Locating a chosen formation energy among crystals that contain hafnium

This section searches 12 crystals that contain hafnium for a crystal with a formation energy of -1.033 eV/atom, to within 0.100 eV/atom. Each candidate in turn is calculated in VASP with LDA. Values of the volume per atom, known from earlier calculations, are available for all candidates and are gathered below.

```
candidate            volume per atom (Å³)
BaSrZrHfO6 (F-43m)                  13.92
HfV2WS8 (P2/m)                      16.93
HfO2 (rutile)                       12.09
HfSeSN2 (I-4m2)                     15.10
Hf2NbVO8 (Cmm2)                     11.34
LaHfPt2 (Amm2)                      20.60
LiHfTiBiO6 (R3)                     11.76
HfGeO4 (I-4m2)                      11.97
Hf3Nb3CrN7 (Cm)                     10.50
Zr2Hf4C3N3 (C2/m)                   11.74
ZrHf2Pb3O9 (P4/mmm)                 13.68
HfSnSe4 (P2/m)                      24.29
```

Within crystals that contain hafnium, earlier results show the formation energy mostly rising as the volume per atom does, so that a larger volume per atom points to a higher formation energy. This guides the selection.

For LiHfTiBiO6, the first candidate, the calculation gives -2.927 eV/atom.

Below the target as it is, this result calls for a crystal with a larger volume per atom. The choice falls on LaHfPt2, with 20.60 Å³, which gives -0.977 eV/atom.

The crystal sought is therefore this one, found within the tolerance of the target after two runs.